Which of 8 crystals of 5 elements comes to a band gap of 3.30 eV, within 0.10 eV, is found by calculating the candidates one after another with r2SCAN in VASP 6.6.1. These calculations start from structures that had already been relaxed, using PBEsol rather than the method applied here. To guide the choice, the table below gives the mean atomic mass of each candidate, which is known in advance.

```
candidate       structure  mean atomic mass (u)
LaYScAlO6              R3                 39.57
CsRbAgBiBr6          P4mm                101.47
Fe3Co3Ni3PdPt2         Pm                 84.75
LuY3Si6N8O6            Cm                 34.09
SrCaZrTiO6          F-43m                 36.28
MnCoNi2Pd2Pt2        Pmmm                104.28
Y4Sc2GaInN8            Cm                 46.38
HfTiNbWN4            P2/m                 69.89
```

In earlier results for crystals of 5 elements, the mean atomic mass and the band gap have mostly moved in opposite directions, so that a higher mean atomic mass meant a smaller band gap. The search follows this trend.

For MnCoNi2Pd2Pt2, tried first, the band gap is 0.00 eV. To bring the value up toward the target, we take Y4Sc2GaInN8, with a lower mean atomic mass of 46.38 u. Its result is 1.20 eV. This is too low, so the next candidate should have a lower mean atomic mass: LuY3Si6N8O6, with 34.09 u. It gives 3.25 eV. The target of 3.30 eV has now been reached closely enough, and this crystal ends the search after three runs.